## Setting the strain along [100] under uniaxial stress to match a wanted mean nearest-neighbour distance for Cd3Hg3Te5Se (Cm)

The question here is at which strain along [100] under uniaxial stress the mean nearest-neighbour distance of Cd3Hg3Te5Se (Cm) reaches 2.7696 Å, within 0.0004 Å. We answer it with PET-MAD-S 1.6+D3(BJ) calculations in UPET. The set of settings that can be run is fixed to -1, 0, +1 and +2 %.

The first run, at +1 %, gives 2.7670 Å.
So far the value is too low, and stretching a crystal usually moves its atoms apart. That points to +2 % as the next setting, and it gives 2.7698 Å.
The result falls within the tolerance, which completes the search.
For exactly 2.7696 Å, interpolation between the runs gives a setting of roughly +1.93 %.